**Cu3Ag (Cu3Au type): biaxial strain in the (001) plane needed for a chosen strain normal to the plane**

This search looks for the biaxial strain in the (001) plane that brings the strain normal to the plane of Cu3Ag (Cu3Au type) to 1.0 %, within 0.3 %, using AM05 in SIESTA 5.4.2. Possible settings: -2, -1, +1 and +2 % only.

At +1 % the result is -2.1 %. A crystal that is stretched in a plane usually gets thinner across it. With the current value too low, that points to -2 %, which gives 2.5 %. A straight line through the last two runs reaches the target at about -1.0 %. The nearest available setting is -1 %, which gives 1.2 %. Target reached within the tolerance after three runs, so no further runs are needed.